# TaC (rock salt): setting the volume per atom by biaxial strain in the (001) plane

Target: a volume per atom of 11.007 Å³ for TaC (rock salt), within 0.030 Å³. The setting varied is biaxial strain in the (001) plane, and each run uses PBE in VASP. No settings other than -2.4, -1.6, -0.8 and 0 % are available for calculation.

At 0 %, the first result is 11.230 Å³.
-0.8 % is chosen next because the value is too high and stretching a crystal usually gives it more volume. It gives 11.092 Å³.
The straight line through the two most recent runs meets the target at about -1.29 %. At -1.6 %, the nearest setting, the result is 10.949 Å³.
No available setting gives 11.007 Å³ within the tolerance. The neighbouring settings -1.6 % and -0.8 % bracket it, and -1.6 % is the closer, with 10.949 Å³. On a straight line between them, the target is reached at about -1.28 %.